Among 12 crystals of space group P4/mbm, a crystal with a transverse speed of sound of 4.745 km/s within 0.070 km/s is sought. The transverse speed of sound is calculated for one candidate at a time, with PBEsol in VASP 6.6.1. The volume per atom of each candidate is known from earlier calculations and is listed below.

```
candidate	volume per atom (Å³)
Ti2PtSi2	14.48
Ti2IrSi2	14.39
Ti2WSi2	14.43
Ta3Ga2	16.20
LiLa2Rh2	22.12
TiNb2Si2	15.25
Ti2PdSi2	14.48
LiTaO3	11.31
Ti2TaSi2	14.94
LiNbO3	11.22
SrZrO3	13.79
SrTiO3	11.83
```

For crystals of space group P4/mbm, earlier results indicate that the transverse speed of sound is mostly lower where the volume per atom is larger. Candidates are chosen accordingly.

For LiTaO3, the first candidate, a transverse speed of sound of 3.928 km/s is obtained. A smaller volume per atom is sought because the last value is too low. The candidate LiNbO3 (11.22 Å³) is taken and gives 4.772 km/s. This crystal is therefore the one sought, and the search ends after two runs.